Which of 12 crystals of space group Pm that contain germanium reaches a Debye temperature of 177 K, to within 6 K? Candidates are calculated in turn with SevenNet-0 in SevenNet 0.13.0.

Known values of mean atomic mass for the candidates are as follows.

```
candidate      mean atomic mass (u)
NiPtSiGe                       88.6
Ti2TaPd3SiGe2                  85.5
Si3Ge8Sn6C3                    70.7
Ni8Si7Ge                       46.2
Co5Ni3Si3Ge5                   57.4
Si2GeSn3N8                     42.6
VNiSiGe                        52.6
PdPt7Si7Ge                    108.8
Ni3IrSi3Ge                     65.6
CoPt3Si3Ge                    100.1
HfCo2Si4Ge                     60.2
Pt2Ru2Si3Ge                    93.6
```

Within crystals of space group Pm that contain germanium, those with a higher mean atomic mass have mostly shown a lower Debye temperature in earlier results, and the selection follows this rule. The search opens with Si2GeSn3N8, at 410 K. A value that is too high calls for a higher mean atomic mass, so PdPt7Si7Ge, whose mean atomic mass is 108.8 u, is calculated next, giving 180 K. This crystal meets the target of 177 K, so the search ends after two runs.